Finding the share of Pb replaced by Sn that gives CsPbCl3 (cubic perovskite) the wanted band gap

Let's find, for CsPbCl3 (cubic perovskite), the share of Pb replaced by Sn at which the band gap is 1.1 eV, allowing 0.1 eV either way. The calculations are done with PBEsol in VASP. Here the choice is fixed in advance: a run is possible at 0, 25, 50, 75 and 100 % and at no other setting.

The first run, at 100 %, gives 0.6 eV. Because the first run used an extreme setting and undershot, every remaining candidate lies on the same side. Next up is 75 %, and it comes out at 0.8 eV.

That went the right way but not far enough, so we go on to 50 %, which gives 1.1 eV. So we are within the tolerance of the target and can stop here.